# The lattice parameter a of NbRu3 (Cu3Au type) as a function of share of Ru replaced by Co

A series of HSE06 calculations in the unnamed plane-wave code was undertaken to establish the share of Ru replaced by Co at which the lattice parameter a of NbRu3 (Cu3Au type) lies within 0.002 Å of 3.828 Å. Only the settings 0, 4.17, 8.33 and 16.67 % are open to calculation in the present work.

The initial run was made at 0 % and produced 3.848 Å.

The first run used the setting at one end of the range, and its value came out too high. That leaves only the settings on one side, so 8.33 % is tried next. It gives 3.829 Å. The result is within the tolerance, so no further runs are required.